WMo3O12 (Pm): steering its volume per atom with the strain along [100] under uniaxial stress

Which strain along [100] under uniaxial stress brings the volume per atom of WMo3O12 (Pm) to 12.837 Å³, give or take 0.007 Å³? Runs with rVV10 in the unnamed plane-wave code settle it. The available runs cover -1.5, -0.75, 0, +0.75 and +1.5 % and nothing in between.

At 0 %, the first calculation yields 12.893 Å³. The value so far is too high. Since stretching a crystal usually gives it more volume, the next setting to try is −1.5 %, which gives 12.824 Å³.

The results at −1.5 % and 0 % bracket the target. A run at −0.75 %, between them, yields 12.858 Å³. Between −1.5 % and −0.75 %, neighbours among the available settings, the results bracket the target of 12.837 Å³ without either landing inside the tolerance. −1.5 % comes closest, at 12.824 Å³. Linear interpolation places the target at about −1.21 %.